The question here is the strain along [100] under uniaxial stress at which the mean nearest-neighbour distance of Al2Ga3As5 (I-4m2) comes to 2.4561 Å, within 0.0002 Å. It is answered by calculations with PBEsol in VASP 6.6.1. Calculations can be done at -1.5, 0, +1.5 and +3 % and at no other setting.

At 0 %, the first run gives 2.4546 Å. It is known that stretching a crystal usually moves its atoms apart. With the current value too low, the search continues at +3 %, which yields 2.4567 Å.

A straight line through the last two runs reaches the target at about +2.1 %. The nearest setting available is +1.5 %, which gives 2.4561 Å. With this value the target of 2.4561 Å is met, and no further run is needed.